**Finding the biaxial strain in the (0001) plane at which Ga4SeS3 (P3m1) reaches a target density**

Task: find the biaxial strain in the (0001) plane that gave Ga4SeS3 (P3m1) a density of 4.25 g/cm³, to within 0.01 g/cm³. The calculations were done with PBE+D3(BJ) in GPAW 26.7.0. Only -2.4, -1.6, -0.8 and 0 % were open to calculation, so the answer had to be chosen from among these values.

At -2.4 %, the first calculation gave 4.35 g/cm³.

At this stage the value was too high. It is known that stretching a crystal usually lowers its density. The search therefore continued with -0.8 %, and the result was 4.25 g/cm³. With the result inside the tolerance around the target of 4.25 g/cm³, the search finished after two runs.